Using revPBE+D3(BJ) in VASP, runs on AlGaAsP (R3m) are made at several values of share of Ga replaced by In until the lattice parameter a comes to 6.9532 Å, within 0.0100 Å. Only the settings 0, 33.3, 66.7 and 100 % were available for the calculations.

At 0 %, the result was 6.7717 Å. Since the first run already sat at the end of the range and fell short of the target, the only settings left to test are on the opposite side. Setting 66.7 % was taken next and gave 6.9544 Å. This result falls within the accepted tolerance around the target of 6.9532 Å. No further setting was tested.